**Selecting from crystals of space group P6_3mc on the basis of elastic constant C11**

Which of 10 crystals of space group P6_3mc has an elastic constant C11 of 66 GPa, within 2 GPa? The elastic constant C11 is calculated with Stillinger-Weber in LAMMPS for one candidate at a time. Values of the mean nearest-neighbour distance for all candidates are available from earlier calculations and appear below.

| candidate | mean nearest-neighbour distance (Å) |
|---|---|
| Zn2CdS3 | 2.36 |
| Zn2HgTe3 | 2.66 |
| Zn3HgTe4 | 2.66 |
| HgCdSe2 | 2.62 |
| HgCdTe2 | 2.80 |
| ZnS | 2.34 |
| HgS | 2.54 |
| Zn2HgS3 | 2.37 |
| HgZnTe2 | 2.68 |
| CdS | 2.53 |

The choice is guided by earlier results for crystals of space group P6_3mc: in these, a larger mean nearest-neighbour distance mostly comes with a lower elastic constant C11.

To begin with, Zn2CdS3 is calculated and yields 136 GPa.

Too high a result calls for a larger mean nearest-neighbour distance, and HgCdTe2, with 2.80 Å, gives 67 GPa.

Since this is within the tolerance of the target value, this crystal is the one that was looked for, found after two runs.